Tuning the Fermi velocity of VWN2 (Imm2) by strain along [001] under uniaxial stress

At which strain along [001] under uniaxial stress does the Fermi velocity of VWN2 (Imm2) reach 3.73 ×10⁵ m/s, within 0.01 ×10⁵ m/s? PBE calculations in VASP are used to find out. Only 0, +0.8, +1.6 and +2.4 % can be used as settings for the runs.

The first run, at 0 %, gives 3.84 ×10⁵ m/s.
Since the first run, at the extreme setting, came out too high, the search can only move in one direction. +0.8 % comes next and gives 3.78 ×10⁵ m/s.
By a linear estimate, the target lies at about +1.47 %. The next run uses +1.6 %, the nearest available, and gives 3.73 ×10⁵ m/s.
With the result this close to 3.73 ×10⁵ m/s, within the tolerance, no further runs are needed. The search took three runs.